Calculations with BKS in LAMMPS are used to determine the biaxial strain in the (100) plane at which the strain normal to the plane of SiO2 (rutile) equals -1.3 %, within 0.2 %. Runs can be performed at -2, -1, +1 and +2 %, and at no other setting.

Run 1 is made at +1 % and gives -0.8 %. It is known that a crystal that is stretched in a plane usually gets thinner across it. As the value was too high, the search moved to +2 %, and the result was -1.6 %. Neither +1 % nor +2 % gives a result within the tolerance of the target value, although the target of -1.3 % lies between their results and no setting lies between them. The best available result is -1.6 %, at +2 %. By linear interpolation, the target would be reached near +1.6 %.